**Finding a crystal with a given minimum direct gap among crystals that contain copper**

Here is the question. Which of these 11 crystals that contain copper has a minimum direct gap of 0.27 eV, within 0.06 eV? We calculate the minimum direct gap one candidate at a time, with PBE in Quantum ESPRESSO 7.5. The table below lists the formation energy for each candidate. These values come from earlier calculations.

```
candidate	formation energy (eV/atom)
AlGaCu2O4 (P-6m2)	-1.659
BaCu2PBr (I4mm)	-0.774
ScCuS2 (P3m1)	-1.298
ScAlCu2O4 (C2/m)	-2.157
CuAgO (Cmme)	-0.268
Li2Cu2SnS4 (I-42m)	-0.501
CuBS2 (R3m)	-0.117
CuBF4 (Cmcm)	-2.185
KZrCuS3 (Cmcm)	-1.295
CsCu3O2 (P-3m1)	-0.735
Ti2GaCuO6 (R3)	-2.253
```

Here is a rule of thumb for crystals that contain copper. When the formation energy is higher, the minimum direct gap is mostly smaller. Earlier results support this, and we use it to choose.

Take Li2Cu2SnS4 first. It gives 0.36 eV. That is too high. So we want a crystal whose formation energy is higher. We take CuAgO, with a formation energy of -0.268 eV/atom. It gives 0.33 eV. That result falls inside the tolerance. The search ends here with this crystal, after two runs.